The question addressed here is at which biaxial strain in the (11-20) plane the density of HfNi2Sb (P6_3/mmc) comes to 10.56 g/cm³, allowing a deviation of 0.03 g/cm³. Calculations with MACE-MPA-0, run in MACE 0.3.16, are used to answer it. Because runs are possible only at -1.5, 0, +1.5 and +3 %, any setting outside this list lies beyond what the data set can address.

Starting at −1.5 %, the value obtained is 11.09 g/cm³. The result up to here was too high. Given that stretching a crystal usually lowers its density, the appropriate next setting was 0 %, and it gave 10.91 g/cm³.

A linear estimate from the last two runs places the target near +2.9 %, so the next run is made at the nearest available setting, +3 %. It yields 10.58 g/cm³. The result falls within the tolerance around the target 10.56 g/cm³, which ended the search after three runs.